Question: what strain along [010] under uniaxial stress gives Al3InN4 (Cm) a volume per atom of 11.55 Å³, within 0.01 Å³? The runs below use PBEsol as implemented in VASP. Runs are available at -1.5, -0.75, 0, +0.75 and +1.5 % and at no other settings.

Run one, at 0 %: 11.63 Å³. The value so far is too high. Since stretching a crystal usually gives it more volume, I moved to -1.5 %, which gives 11.55 Å³. It matches the target of 11.55 Å³ within the tolerance. Search complete.